Maximum zone-centre phonon frequency without LO shift of C (Fmmm) as a function of strain along [100] under uniaxial stress

The question is what strain along [100] under uniaxial stress brings the maximum zone-centre phonon frequency without LO shift of C (Fmmm) to 1555.32 cm⁻¹, give or take 3.00 cm⁻¹. It is settled by rev-vdW-DF2 calculations in VASP. The choice is restricted to -1, 0, +1 and +2 %.

The search begins at +2 %, which gives 1532.21 cm⁻¹. Since the first run sat at the edge of the available settings and its value was too low, the remaining settings all lie on one side. Of these, +1 % is tried next and gives 1541.53 cm⁻¹.

That moved towards the target without reaching it, so the next run goes further, to 0 %. It gives 1557.40 cm⁻¹. This lies close enough to the target of 1555.32 cm⁻¹, and the search stops after three runs. An interpolation between the runs gives about +0.13 % for exactly 1555.32 cm⁻¹.